# Search over pressure for a target lattice parameter a of Co3NiSi8 (R-3m)

Which pressure gives Co3NiSi8 (R-3m) a lattice parameter a of 3.645 Å within 0.006 Å? Calculations with PET-OMAD-S in UPET answer this. Runs are restricted to 0, 5, 10 and 20 GPa, with no intermediate settings possible.

At 0 GPa, the first calculation yields 3.762 Å.

The value so far is too high. Since pressure usually shortens the lattice parameters, the next run uses 5 GPa, which gives 3.730 Å.

By a linear estimate, the target lies at about 18.3 GPa. The next run uses 20 GPa, the nearest available, and gives 3.647 Å.

With the result this close to 3.645 Å, within the tolerance, no further runs are needed. The search took three runs.